Pressure of BeTe (zinc blende) as a function of biaxial strain in the plane normal to [111]

For BeTe (zinc blende), we searched for the biaxial strain in the plane normal to [111] at which the pressure equals 2.59 GPa to within 0.20 GPa, using PBE as implemented in the unnamed plane-wave code. The setting can take only the values -2.5, -2.08, -1.67, -1.25, -0.83, -0.42, +0.42, +0.83, +1.25, +1.67, +2.08 and +2.5 %, and no other values were available for the calculations.

Starting at -1.25 %, we obtain 1.20 GPa. At this point the value is too low. It is known that stretching a crystal lowers the pressure in it. Following this, we chose -2.5 %, which gives 2.53 GPa. The result falls within the tolerance, which completes the search after two runs.